A wanted effective hole mass among crystals that contain phosphorus: work so far

Among 10 crystals that contain phosphorus, I am looking for one with an effective hole mass of 0.149 mₑ, within 0.008 mₑ. I calculate the effective hole mass one candidate at a time with LDA in CP2K 2026.2. Before these calculations, the structures had been relaxed with PBEsol. Before choosing, I collected the minimum direct gap of each candidate from earlier calculations, as shown in the following table.

```
candidate   structure  minimum direct gap (eV)
GaAlP2         Pmc2_1                     1.50
Ga3AsP2            Cc                     1.14
Al3In3As5P         Cm                     0.61
Ga5SbAs2P2         Cm                     0.34
Al5InAs3P3         Cm                     1.65
Zn2GaPN4          I-4                     3.06
AlGa2AsP2          Cm                     1.51
AlGa2As2P        P3m1                     0.79
Al2GaP3          P3m1                     1.91
Al3GaAsP3         R3m                     1.58
```

I used a trend from earlier results for crystals that contain phosphorus. Those with a larger minimum direct gap mostly also have a larger effective hole mass.

Starting with Zn2GaPN4, I get 0.977 mₑ for the effective hole mass.

Above target, so the next candidate is Al3In3As5P, with a smaller minimum direct gap of 0.61 eV. It gives 0.116 mₑ.

A straight line through the last two results puts the target at a minimum direct gap of about 0.70 eV. Of the remaining candidates, AlGa2As2P comes nearest (0.79 eV), and it gives 0.148 mₑ.

This crystal meets the target of 0.149 mₑ, and I stopped the search here.